For Si2SnPbC2 (P3m1), the volume per atom should come to 16.655 Å³, within 0.050 Å³, and the task is to find the biaxial strain in the (0001) plane that does this. Calculations are made with rev-vdW-DF2 in VASP 6.6.1. The calculations can be set up at -1.5, -0.75, 0, +0.75 and +1.5 %, and at no other settings.

I start at 0 %, which gives 16.864 Å³.

The value so far is too high. Since stretching a crystal usually gives it more volume, the next run moves to -0.75 %, which gives 16.630 Å³.

The target of 16.655 Å³ is now met within the tolerance, so the search ends after two runs.

By interpolation, the value would be exactly 16.655 Å³ near -0.670 %.